### Finding the thickness of a film with (10-10) faces that gives AlN (wurtzite) a chosen minimum direct gap

We seek the thickness of a film with (10-10) faces at which AlN (wurtzite) has a minimum direct gap of 2.885 eV, within 0.010 eV. The calculations use PBEsol in Quantum ESPRESSO 7.5. The available settings are 8.1, 10.8, 13.5 and 16.2 Å. No others can be used.

First run: at 13.5 Å, the value is 2.841 eV.

This is too low. One run does not show which way to go. A second run at 10.8 Å gives 2.759 eV.

This moved away from the target. We turn around and try 16.2 Å. The value is 2.887 eV.

The result is close enough to 2.885 eV. No further run is needed.